Search over biaxial strain in the (001) plane for a target volume per atom of LaS (rock salt)

At which biaxial strain in the (001) plane does the volume per atom of LaS (rock salt) reach 26.60 Å³, within 0.09 Å³? PET-MAD-S 1.6 calculations in UPET are used to find out. Only 0, +1, +2 and +3 % can be used as settings for the runs.

The first run, at 0 %, gives 25.61 Å³. The current value is too low. It is known that stretching a crystal usually gives it more volume. Accordingly, +2 % comes next and yields 26.42 Å³. The direction is right, so the search continues further, to +3 %, and obtains 26.85 Å³. Between the neighbouring settings +2 % and +3 %, the result crosses 26.60 Å³, but neither setting lands within the tolerance. The nearest result is 26.42 Å³, at +2 %. Interpolating linearly between the two gives about +2.4 % for the target.